For GdCo5 (P6/mmm), we seek the strain along [0001] under uniaxial stress that brings the mean nearest-neighbour distance to 2.4968 Å, allowing a deviation of 0.0020 Å. The values come from SevenNet calculations with SevenNet-0. Calculations are available at -4.5, -3, -1.5 and 0 % and at no other settings.

Starting at 0 % gives a value of 2.5097 Å.

The value so far is too high. Since stretching a crystal usually moves its atoms apart, the next setting is -1.5 %, which gives 2.4971 Å.

That is close enough to the target of 2.4968 Å, so no further run is needed.